We sought the biaxial strain in the (001) plane at which the density of NiO (rock salt) reaches 6.93 g/cm³, within 0.01 g/cm³, using rigid-ion Morse calculations in LAMMPS 22 Jul 2025. Runs can be carried out only at -2, -1, 0 and +1 %, with no intermediate settings.

Starting at 0 %, we obtain 6.75 g/cm³. So far the value is too low. It is known that stretching a crystal usually lowers its density, and the search therefore continues with −2 %, for which we obtain 6.92 g/cm³. Since this is within the tolerance, the search is complete after two runs.